# Screening crystals of space group P6_3/mmc for a target longitudinal speed of sound

The target was a longitudinal speed of sound of 18.2 km/s, within 0.3 km/s. The candidates were 14 crystals of space group P6_3/mmc. I calculated one at a time, with r2SCAN in VASP 6.6.1. These are the mean nearest-neighbour distances from earlier calculations, one per candidate.

\begin{tabular}{lr}
\hline
candidate & mean nearest-neighbour distance (Å) \\
\hline
BaAgBi & 3.152 \\
YScO3 & 2.109 \\
Ti3AlC2 & 2.232 \\
Ag & 2.900 \\
MoB2 & 1.948 \\
C & 1.538 \\
MoN2 & 1.617 \\
SrGa2P2 & 2.570 \\
BaAgAs & 2.945 \\
Hf3AlC2 & 2.377 \\
CsHgSb & 3.247 \\
WN2 & 1.630 \\
AlN & 1.900 \\
Pd & 2.759 \\
\hline
\end{tabular}

Earlier results help here. For crystals of space group P6_3/mmc, those with a larger mean nearest-neighbour distance mostly show a lower longitudinal speed of sound. So the mean nearest-neighbour distance guides the search.

First up was MoB2. The result was 9.4 km/s. That is too low, so I picked a crystal with a smaller mean nearest-neighbour distance: MoN2, at 1.617 Å. It gave 9.4 km/s. That falls short. A crystal with a smaller mean nearest-neighbour distance should help, so I ran C, whose mean nearest-neighbour distance is 1.538 Å. It gave 18.4 km/s. That matches 18.2 km/s within the tolerance. This is the one. It took three runs.